The aim is to find the pressure at which the band gap of FeC5O5 (C2/c) reaches 3.408 eV, within 0.010 eV. Calculations with LDA in GPAW with local orbitals are used to answer this. Before these calculations, the structures had been relaxed with r2SCAN+D3(BJ). Calculations are available only at the settings 0, 1.5, 3 and 6 GPa.

The first run, at 1.5 GPa, gives 3.439 eV.

Since the result is too high and its dependence on the setting is not yet known, a second calculation is made at 3 GPa, giving 3.387 eV. No setting satisfies the tolerance in this case. The results for 1.5 GPa and 3 GPa, which are neighbours among the available settings, bracket the target of 3.408 eV without either coming close enough. The best of them is 3 GPa, with 3.387 eV. On a straight line between the two results, the target corresponds to about 2.4 GPa.